### The band gap of ZnS (wurtzite) as a function of strain along [11-20] under uniaxial stress

The aim is to find the strain along [11-20] under uniaxial stress that brings the band gap of ZnS (wurtzite) to 2.521 eV, within 0.005 eV. Each run is an LDA calculation in SIESTA. For reference, the available settings are 0, +0.8, +1.6 and +2.4 %, and no others.

The first run, at +2.4 %, gives 2.433 eV. Since the first run already used the outermost setting and fell short, only one side of the range is left to try. With +1.6 %, the value comes out at 2.462 eV. From the last two runs, a linear estimate gives roughly -0.03 %. The next run is at 0 %, the nearest available setting, with a result of 2.523 eV. This falls within the tolerance, so the search is complete.